The aim of this numerical experiment is to find the strain along [111] under uniaxial stress at which the maximum zone-centre phonon frequency without LO shift of MgO (rock salt) reaches 424.17 cm⁻¹, within 0.80 cm⁻¹, using LDA calculations in Quantum ESPRESSO. Within the present set of calculations, the setting can take only the values -2.4, -1.6, -0.8 and 0 %, and values in between are not accessible.

We begin at 0 %, where the calculation yields 408.74 cm⁻¹. The extreme setting used in the first run produced a value that was too low, which leaves only one side of the range open. The run with -0.8 % follows and gives 414.03 cm⁻¹. The linear estimate from the last two runs places the target at roughly -2.33 %, so the next run is made at -2.4 %, the nearest setting available. It gives 424.52 cm⁻¹. Since this falls inside the tolerance, the search ends, after three runs in total.